We look for the share of Ti replaced by Zr at which HfTiN2 (P2/m) has a lattice parameter a of 5.476 Å. A deviation of up to 0.010 Å is accepted. Each run is a PET-OMat-S calculation with UPET 0.3.1. Only the settings 0, 33.3, 66.7 and 100 % are available for runs.

Run 1 is at 100 % and gives 5.615 Å. Run one sat at the edge of the available settings. The value it gave was too high. So the search can only move one way from here. Next up is 33.3 %, which gives 5.471 Å. The result falls within the tolerance. The search is done, with two runs in total.